In3Os (P4_2/mnm): setting the extinction coefficient at 589 nm by way of the share of Os replaced by Fe

The question here is at which share of Os replaced by Fe the extinction coefficient at 589 nm of In3Os (P4_2/mnm) reaches 2.249, within 0.030, and we answer it with TM calculations in VASP 6.6.1. All crystal structures had been relaxed with r2SCAN before these calculations were run. We're limited here, because the only settings available for a run are 0, 25, 50 and 100 %.

We start at 50 %, which gives 2.141. That is too low, and from a single run we can't tell which way to move, so the second run goes at 25 %. It gives 1.856. That step went the wrong way, so the next run is at 100 % on the other side, giving 2.270. That is within the tolerance of the target, so the search stops here.